### Search over biaxial strain in the (10-10) plane for a target volume per atom in ScInN2 (R-3m)

At which biaxial strain in the (10-10) plane does the volume per atom of ScInN2 (R-3m) come to 12.3 Å³, within 0.1 Å³? The question was answered with PBEsol calculations carried out in Quantum ESPRESSO. Runs are available at -2.4, -1.2, 0, +1.2 and +2.4 % and at no other settings, which means the setting in question can only be one of these.

At -2.4 %, the first value obtained is 11.5 Å³. It is known that stretching a crystal usually gives it more volume. With the current value too low, this pointed the search toward -1.2 %, and the run there gave 11.7 Å³.

A linear estimate from the last two results places the target near +2.4 %. The closest setting available is +2.4 %, where the value is 12.3 Å³. That is close enough to 12.3 Å³ to fall within the tolerance, and no further runs were needed.